This memo reports a search for the pressure at which Ni11Ge2Te4 (P4mm) has a volume per atom of 15.192 Å³, to within 0.060 Å³. All runs use rVV10 in the unnamed plane-wave code. Only the following settings can be checked: 0, 2, 4 and 8 GPa.

Starting at 0 GPa yields 15.964 Å³. The value so far is too high. Since pressure lowers the volume per atom, the next run moves to 2 GPa, which gives 15.553 Å³. On a linear estimate the target lies at about 3.8 GPa. Running at the nearest available setting, 4 GPa, yields 15.225 Å³. This lies within tolerance of the target of 15.192 Å³, and the search ends after three runs.